## Finding the thickness of a film with (111) faces that gives Rb2TiCl6 (Fm-3m) the wanted mean nearest-neighbour distance

This entry tracks the search for the thickness of a film with (111) faces that brings the mean nearest-neighbour distance of Rb2TiCl6 (Fm-3m) to 2.564 Å, within 0.001 Å, using PBEsol calculations in GPAW 26.7.0. Keep in mind that results exist only at 5.7, 11.4, 17.1 and 22.8 Å.

The first run, at 17.1 Å, gives 2.583 Å.

That is too high, and one run doesn't show which way to go, so a second run follows at 5.7 Å. It gives 2.564 Å. That result is within the tolerance, which ends the search.